For NaLaSn2O6 (Fm-3m), we look for the pressure at which the band gap equals 2.33 eV within 0.03 eV. Each run uses PBE in GPAW 26.7.0. All structures enter these calculations after a prior relaxation with r2SCAN. The calculations cover only the settings 0, 2.5, 5, 7.5 and 10 GPa.

A first calculation at 0 GPa returns 1.79 eV. With the first run at the outermost setting and its value too low, all remaining settings lie on a single side. The calculation therefore continues with 2.5 GPa, which yields 1.97 eV. A linear estimate from the last two runs places the target near 7.5 GPa. We run at 7.5 GPa, the closest available setting, and obtain 2.32 eV. The value falls within the tolerance, which concludes the search.